**Target density of Ni4Si3Ge (Amm2): determination of the share of Ni replaced by Co**

The share of Ni replaced by Co is sought at which Ni4Si3Ge (Amm2) has a density of 7.188 g/cm³ within 0.020 g/cm³. Each run is a PBEsol calculation in VASP. The accessible settings are limited to 0, 25, 50, 75 and 100 %.

First run: 75 %, with 7.155 g/cm³. The value is too low. With only one run, the direction is unknown, so 50 % is tried next and gives 7.097 g/cm³.

A linear estimate from the last two runs puts the target near 89 %. The closest setting available is 100 %, which gives 7.234 g/cm³. The search ends without a match. Settings 75 % and 100 % are neighbours whose results bracket 7.188 g/cm³, yet both fall outside the tolerance. Closest is 75 %, at 7.155 g/cm³, and a straight line between the two results meets the target near 85 %.